We search 16 crystals that contain nitrogen for one with a volume per atom of 22.39 Å³, within 0.50 Å³. Each candidate is calculated in turn with PBE in the unnamed plane-wave code.

The mean atomic mass is already known for every candidate and is listed below.

| candidate | mean atomic mass (u) |
|---|---|
| Ti2NO (P4/mmm) | 31 |
| Zr5AlN6 (P-6m2) | 47 |
| MgSi2N2 (Cmmm) | 22 |
| Al2GaN3 (P3m1) | 28 |
| Ga4As3N (Pm-3m) | 65 |
| Zr2TiN3 (P-3m1) | 45 |
| RbTl2N (Amm2) | 127 |
| Mg3TiN3 (Pm-3m) | 23 |
| LaN (zinc blende) | 76 |
| Mn2RuN3 (P-6m2) | 42 |
| Si7N (P6_3mc) | 26 |
| Ru3N2 (P-3m1) | 66 |
| Ca3WN4 (Pm-3m) | 45 |
| SiN (Pnnm) | 21 |
| B6N (P6mm) | 11 |
| ScHf4N (P4/mmm) | 129 |

In earlier results for crystals that contain nitrogen, a higher mean atomic mass usually came with a larger volume per atom. The search makes use of this. First we calculate Si7N and obtain 17.24 Å³. That falls short. A crystal with a higher mean atomic mass is next, namely Zr5AlN6 at 47 u, giving 11.69 Å³. With Zr5AlN6, we moved away from the target, which the rule of thumb did not predict. The mean atomic mass alone does not decide the outcome. The search continues. We need a higher value, so we choose RbTl2N with its higher mean atomic mass of 127 u. It gives 36.20 Å³. A straight line through the last two points reaches the target at a mean atomic mass near 82 u. The best match left is LaN, with a mean atomic mass of 76 u, which gives 22.10 Å³. This crystal is the one we were looking for.